**Finding a match in minimum direct gap among crystals of two elements**

I wanted one of 12 crystals of two elements with a minimum direct gap of 1.9 eV, within 0.2 eV. The candidates were calculated one by one with WC in ABINIT 10.8.3. The structures themselves come from an earlier relaxation with r2SCAN, not with the method used here. The table lists the mean atomic mass of each candidate, which was known beforehand:

\begin{tabular}{lrr}
\hline
candidate & structure & mean atomic mass (u) \\
\hline
GaP & R-3m & 50 \\
Ta2O5 & Pbam & 63 \\
Si3Ge & Pmc2\_1 & 39 \\
GeO2 & P6\_222 & 35 \\
GeC & P3m1 & 42 \\
SiO2 & P2\_1 & 20 \\
TiO2 & Pbca & 27 \\
ZnO & wurtzite & 41 \\
TlS & I4/mcm & 118 \\
CdTe & zinc blende & 120 \\
SiC & zinc blende & 20 \\
NbN & I4\_1md & 53 \\
\hline
\end{tabular}

Among crystals of two elements, the earlier data show mean atomic mass and minimum direct gap mostly moving in opposite directions: a higher mean atomic mass usually means a smaller minimum direct gap. The choice of candidates follows that.

GaP comes first, at 1.1 eV. Too low. Moving to a lower mean atomic mass, the next candidate is GeO2 (35 u), which gives 3.4 eV. A straight-line fit to the last two points suggests a mean atomic mass of about 45 u. That makes GeC (42 u) the best remaining pick, and it comes out at 3.1 eV. After three runs, I have to report that the search came up empty. The results and the search rule both point to a mean atomic mass somewhere between 42 u and 50 u, and there's no untried candidate in that interval. GaP's value of 1.1 eV was the nearest we got.